For Co3RuSi8 (C2/m), the pressure is adjusted until the lattice parameter c comes to 6.629 Å, within 0.003 Å. The lattice parameter c is calculated with PBEsol in Quantum ESPRESSO. Runs are available only at 0, 1.5, 3, 4.5 and 6 GPa.

The first run, at 6 GPa, gives 6.583 Å.

The last result was too low. The next setting was chosen on the side indicated by a known effect. That effect is that pressure usually shortens the lattice parameters. With 4.5 GPa, the value is 6.599 Å.

A straight line through the last two runs reaches the target at about 1.7 GPa. The nearest available setting is 1.5 GPa. It gives 6.629 Å.

This is within the tolerance of the target, so the search stops.